We want to find the pressure at which FeAs2 (Pnnm) has a lattice thermal conductivity at 300 K of 33.0 W/(m K), give or take 2.0 W/(m K). The runs use PET-OMAD-S in UPET 0.3.1. Keep in mind that calculations can be run only at 0, 5, 10 and 20 GPa, so the answer has to be one of these settings.

A first run at 5 GPa yields 40.3 W/(m K).

The result lies above the target, but a single run says nothing about the direction. A second run at 0 GPa gives 32.8 W/(m K).

With 32.8 W/(m K) at 0 GPa, the target is met after two runs.